The exercise asked which of 12 crystals that contain tellurium had a mean nearest-neighbour distance of 2.4960 Å, within 0.0200 Å. The mean nearest-neighbour distance was calculated with PET-OMat-S in UPET, one candidate at a time.

For every candidate, the mean atomic mass had been known beforehand. The table below gave it.

| candidate | structure | mean atomic mass (u) |
|---|---|---|
| MgZnCdTe3 | P3m1 | 97.48 |
| RbK3Te4Se | Imm2 | 88.01 |
| PdPt2Te3 | Cmc2_1 | 146.56 |
| Mg6TeSeS4 | P3 | 40.05 |
| Ru2Sb2TeS | P2_1 | 100.89 |
| NiPdTeSe | P3m1 | 92.92 |
| In3SbTe5Se | Cm | 118.32 |
| La2BeP2Te | P-6m2 | 79.40 |
| Ge2SnTe3 | P4/mmm | 107.80 |
| Mg4Te3Se | Cm | 69.87 |
| Mg4TeSeS2 | Cmmm | 45.99 |
| Zn6Te3SeS2 | P31m | 76.51 |

Among crystals that contain tellurium, earlier results showed that the mean nearest-neighbour distance was mostly larger where the mean atomic mass was higher. The search followed this trend.

The search started with MgZnCdTe3. Its mean nearest-neighbour distance was 2.7600 Å.

Since the last result was too high, a candidate with a lower mean atomic mass was taken. For Mg4TeSeS2 (45.99 u), 2.7203 Å was obtained.

Being too high, the result led to the choice of Mg6TeSeS4, a crystal with a lower mean atomic mass of 40.05 u, which yielded 2.4992 Å.

This crystal fell within the tolerance, so the search was complete after three runs.